Among 10 zinc-doped crystals, the one with a maximum gap near the Fermi level of 1.66 eV, within 0.10 eV, is sought. The maximum gap near the Fermi level is calculated with rVV10 in the unnamed code for one candidate at a time. For each candidate, the distance to the site's neighbours obtained in earlier calculations is shown below.

```json
[
  {"candidate": "GeS2", "crystal structure": "P4_2/nmc", "defect": "Zn-doped, cell of 24 atoms", "mean distance to neighbours (Å)": 2.3272},
  {"candidate": "Ga3InTeS3", "crystal structure": "P3m1", "defect": "Zn-doped, cell of 32 atoms", "mean distance to neighbours (Å)": 2.4376},
  {"candidate": "GeSe", "crystal structure": "Pnma", "defect": "Zn-doped, cell of 32 atoms", "mean distance to neighbours (Å)": 2.4247},
  {"candidate": "BN", "crystal structure": "P6_3/mmc", "defect": "Zn-doped, cell of 48 atoms", "mean distance to neighbours (Å)": 1.8914},
  {"candidate": "Sc2Ge2Te5", "crystal structure": "P-3m1", "defect": "Zn-doped, cell of 36 atoms", "mean distance to neighbours (Å)": 3.3059},
  {"candidate": "GeSb2Te4", "crystal structure": "R3m", "defect": "Zn-doped, cell of 28 atoms", "mean distance to neighbours (Å)": 2.6570},
  {"candidate": "HgCN2", "crystal structure": "P2_1/c", "defect": "Zn-doped, cell of 32 atoms", "mean distance to neighbours (Å)": 2.0053},
  {"candidate": "Ga4Te3S", "crystal structure": "Cm", "defect": "Zn-doped, cell of 32 atoms", "mean distance to neighbours (Å)": 2.6073},
  {"candidate": "LiAlO2", "crystal structure": "P4_12_12", "defect": "Zn-doped, cell of 32 atoms", "mean distance to neighbours (Å)": 2.1375},
  {"candidate": "GeBi2Te4", "crystal structure": "R-3m", "defect": "Zn-doped, cell of 28 atoms", "mean distance to neighbours (Å)": 3.3400}
]
```

For zinc-doped crystals, it is known from earlier results that a larger distance to the site's neighbours is mostly accompanied by a smaller maximum gap near the Fermi level. This trend is used to select the next candidate.

The search starts with Zn-doped GeS2, which gives 0.76 eV. This result is below the target, so a crystal with a smaller distance to the site's neighbours is taken next: Zn-doped HgCN2, whose distance to the site's neighbours is 2.0053 Å. It gives 1.69 eV. This crystal is therefore accepted as the one looked for, and the search is concluded.